## Finding a crystal with a target effective hole mass among crystals of space group P4mm that contain oxygen

Goal: find, among 10 crystals of space group P4mm that contain oxygen, one with an effective hole mass of 0.706 mₑ (±0.030 mₑ). Each candidate is calculated in turn with PBE in GPAW. The band gap of every candidate is already known from previous calculations:

| candidate | band gap (eV) |
|---|---|
| BaSrTi2O6 | 1.84 |
| ZrSnO3 | 1.39 |
| Ba3HfTi2O9 | 1.78 |
| BaTi2SnO6 | 1.23 |
| ZrHfPb2O6 | 2.20 |
| ZrTiSn2O6 | 1.59 |
| Mg2TiSnO6 | 2.53 |
| ZrSnPb2O6 | 2.21 |
| SrTi2SnO6 | 1.17 |
| NaSn2BiO6 | 1.40 |

For crystals of space group P4mm that contain oxygen, previous calculations show band gap and effective hole mass mostly rising together: a larger band gap, a larger effective hole mass. The choice follows from that.

I started with Mg2TiSnO6. Its effective hole mass comes out as 4.197 mₑ.

Above the target. A smaller band gap is tried with BaTi2SnO6 (1.23 eV), which gives 0.715 mₑ.

So this one matches 0.706 mₑ, and the search ends here.